Finding the pressure that gives YGaInN3 (C2/m) the wanted lattice parameter b

Problem: at which pressure does the lattice parameter b of YGaInN3 (C2/m) reach 3.2779 Å, to within 0.0030 Å? We answer this with PBEsol calculations in VASP. Keep in mind that calculations are available only at 0, 3, 6 and 12 GPa, so the answer has to be one of these settings.

At 0 GPa, the first calculation yields 3.3126 Å.

So far the result is too high. Recall that pressure usually shortens the lattice parameters. Following that, we try 6 GPa next and obtain 3.2793 Å. The result lies within the tolerance, and we are done.